## A crystal with a given effective electron mass among crystals of space group R-3m

The task is to find, among 9 crystals of space group R-3m, a crystal whose effective electron mass is 0.9 mₑ within 0.1 mₑ. Each candidate is calculated in turn with LAK, using VASP 6.6.1. The geometries are those obtained by relaxing each crystal with r2SCAN.

Previous calculations supply the band gap for all candidates. They are collected in the following table.

| candidate | band gap (eV) |
|---|---|
| ZrHf3O8 | 4.20 |
| CsYSe2 | 2.35 |
| La3YZr4O14 | 4.37 |
| CsScSe2 | 1.85 |
| KYS2 | 2.97 |
| Sc4InN5 | 1.07 |
| LaY3Zr4O14 | 3.80 |
| CsLaSe2 | 2.62 |
| Li3AgSe2 | 2.24 |

Among crystals of space group R-3m, a larger band gap mostly goes with a larger effective electron mass, as earlier results show. The search uses this to pick candidates.

The first candidate is KYS2, with an effective electron mass of 0.6 mₑ.

Too low, so we move to a larger band gap. For ZrHf3O8, with 4.20 eV, the result is 1.4 mₑ.

From a straight line through the two latest results, the target lies at a band gap of roughly 3.43 eV. We take LaY3Zr4O14, with 3.80 eV, and obtain 0.8 mₑ.

The match is within the tolerance, so the search over crystals is complete.